We seek a crystal with a volume per atom of 11.905 Å³, within 0.200 Å³, among 12 crystals that contain titanium. Each candidate is calculated in turn with MACE-MPA-0, using MACE 0.3.16. The mean atomic mass is already known for every candidate. The table below lists it.

| candidate | mean atomic mass (u) |
|---|---|
| Ti4Cu3Ir (P4/mmm) | 71.79 |
| Ti2NiPtGe2 (R3m) | 82.46 |
| TiFeTe (half-Heusler) | 77.10 |
| MgTiCu2O4 (C2/m) | 32.91 |
| Ti2CoPtSi2 (P2_1/m) | 67.65 |
| TiIn3N4 (Pm-3m) | 56.04 |
| KLaTi2O6 (Pmm2) | 36.97 |
| ZrTiCrN3 (P3m1) | 38.85 |
| TiSiPb2O6 (Fm-3m) | 58.63 |
| Zr2TiTaSi8 (Cm) | 53.00 |
| TiAlCo2 (Heusler) | 48.18 |
| TiTa3 (R-3m) | 147.68 |

In crystals that contain titanium, the volume per atom has mostly increased with the mean atomic mass in earlier results. The search relies on this tendency when choosing candidates. For the first candidate, TiFeTe, the volume per atom is 16.348 Å³. This result is too high. A crystal with a lower mean atomic mass is taken next. This is MgTiCu2O4, with a mean atomic mass of 32.91 u, and it gives 11.668 Å³. Fitting a straight line through the last two results points to a mean atomic mass of about 35.15 u. KLaTi2O6 is the closest candidate left, at 36.97 u, and gives 12.284 Å³. The search ends without a match. The results so far and the rule that guided the search put the mean atomic mass of the wanted crystal between 32.91 u and 36.97 u. None of the untried candidates falls in that range. The closest result was that of MgTiCu2O4, at 11.668 Å³.